Among 9 films with (010) faces, one with an ionisation energy of 5.01 eV, within 0.09 eV, was searched for by calculating candidates one by one with PBE in Quantum ESPRESSO 7.5. The crystal structures used here had previously been relaxed with PBEsol.

Values of the band gap from earlier calculations are available for all candidates and are collected in the table below.

```
candidate,crystal structure,film,band gap (eV)
TiO2(010),Pbcn,11.0 Å,2.71
AlGaInN3(010),Cm,14.7 Å,1.27
YSc2N3(010),Immm,6.9 Å,0.17
Sb4Te3Se3(010),C2/m,8.3 Å,0.68
Y2Si2O7(010),P2_1/c,16.2 Å,4.32
RuAs2(010),Pnnm,15.4 Å,0.18
LiC(010),Immm,12.0 Å,2.71
Si3GeBr(010),–,"13 Å, H-capped, Br at the surface",0.48
HfSnO4(010),Cmmm,13.6 Å,1.87
```

The choice of the next candidate was based on earlier results for films with (010) faces, in which a larger band gap mostly accompanies a higher ionisation energy.

For AlGaInN3(010), the first candidate, the calculated ionisation energy is 5.22 eV. With the value above the target, we turned to Si3GeBr(010), whose band gap is smaller at 0.48 eV, giving 5.25 eV. Contrary to expectation, Si3GeBr(010) brought the result further away. Other factors besides the band gap play a role, and the search goes on. Next, RuAs2(010) was chosen for its smaller band gap of 0.18 eV, since the previous value was too high. It yields 4.95 eV. Since its value matches the target of 5.01 eV within the tolerance, this crystal is the one that was looked for.